This search looks for the biaxial strain in the (0001) plane that brings the band gap of LaY3O6 (R3) to 6.032 eV, within 0.008 eV, using HSE06@PBE in GPAW 26.7.0. The crystal structures had been relaxed with PBEsol before these calculations. Calculations are available at -1.5, -1, -0.5 and 0 % and at no other settings.

First run at -0.5 % gives 5.980 eV.
This falls short, and the right direction is not yet known. A second run at -1 % gives 6.034 eV.
This is within the tolerance, so the search ends.